# A wanted density for ScGaIn2O6 (R3): finding the right biaxial strain in the (0001) plane

Here it is shown how the biaxial strain in the (0001) plane can be found at which the density of ScGaIn2O6 (R3) equals 6.055 g/cm³ to within 0.008 g/cm³. Each run is a calculation with MACE-MPA-0 in MACE. Calculations can be run only at the following settings: -0.75, 0, +0.75 and +1.5 %.

A value of 5.950 g/cm³ is found in the first run, which is made at +1.5 %. So far the result is too low. It is known that stretching a crystal usually lowers its density. Accordingly, +0.75 % is tried next, and 6.000 g/cm³ is obtained.

By a linear estimate through the last two points, about −0.07 % would be needed. The run is therefore made at 0 %, the nearest available setting, and gives 6.050 g/cm³. With 6.050 g/cm³ at 0 %, the target of 6.055 g/cm³ is met, after three runs in total.